Screening crystals that contain iodine for a specified formation energy

Among 14 crystals that contain iodine, a crystal is sought with a formation energy of −1.125 eV/atom, within a tolerance of 0.040 eV/atom. The formation energy of each candidate is calculated in turn with PBEsol, using VASP 6.6.1.

Previous calculations supply the following values of the volume per atom for the candidates.

```
candidate	volume per atom (Å³)
Ag2PbAsI (P3m1)	26.731
Na2PtI6 (Fm-3m)	36.201
Ag4IBr3 (Pm-3m)	23.878
LuCuBiI (P3m1)	29.140
BaPbPI (Pmm2)	45.533
RbLuAsI (R3m)	32.905
LiTlI2 (P4/mmm)	31.593
Au2IN3 (R-3m)	16.453
CsPbI2Br (P4/mmm)	46.213
Mg3CdI2N2 (Cmm2)	22.029
Ag2IBr (R3m)	31.191
Cs3RbLi2In2I12 (R3m)	39.979
Bi4PIO4 (C2/m)	19.263
CsSnI3 (Pnma)	42.806
```

For crystals that contain iodine, earlier results suggest that a larger volume per atom usually accompanies a lower formation energy, and the candidates are chosen with this in mind.

The search begins with Ag4IBr3, whose formation energy is calculated to be −0.359 eV/atom.

The result lies above the target. A candidate with a larger volume per atom is therefore selected, namely Na2PtI6, at 36.201 Å³, and its calculation yields −0.755 eV/atom.

This result is too high, so a crystal with a larger volume per atom is taken next: CsSnI3, with a volume per atom of 42.806 Å³. It gives −1.137 eV/atom.

This crystal is therefore the one sought, and the search ends.